# Adjusting pressure to reach a chosen electronic permittivity in ScAl2InN4 (P3m1)

Target: an electronic permittivity of 5.816 for ScAl2InN4 (P3m1), within 0.006. To get there, the pressure is changed and each run is calculated in the unnamed plane-wave code with PBE. Calculations are limited to 0, 3, 6 and 9 GPa.

Starting at 0 GPa, the calculation gives 5.861. Too high on the first run, which already used an extreme setting. The remaining choices all lie on one side. Trying 3 GPa: 5.816. Target reached, and the search ends after two runs.